We ask at which pressure the lattice parameter a of KLaAs (Imm2) reaches 4.283 Å, within 0.009 Å, and answer with PBEsol calculations in VASP 6.6.1. Runs are available at 0, 2, 4 and 6 GPa and at no other setting.

Our first run uses 4 GPa and returns 4.329 Å. The value so far is too high. Since pressure usually shortens the lattice parameters, the search moves to 6 GPa, which gives 4.281 Å. The setting 6 GPa gives 4.281 Å and so meets the target. We stop after two runs.